Tuning the volume per atom of AlGa2InO6 (R3) by varying the strain along [0001] under uniaxial stress

The aim was a volume per atom of 10.10 Å³ for AlGa2InO6 (R3), within 0.01 Å³, by varying the strain along [0001] under uniaxial stress. Calculations used PBEsol in VASP. Only 0, +0.5, +1 and +1.5 % are available as settings for the runs.

Starting at 0 %, we obtain 10.07 Å³. It is known that stretching a crystal usually gives it more volume. The result so far was too low, so the next setting was +0.5 %. This gave 10.10 Å³. The result is close enough to 10.10 Å³, so no further runs were needed.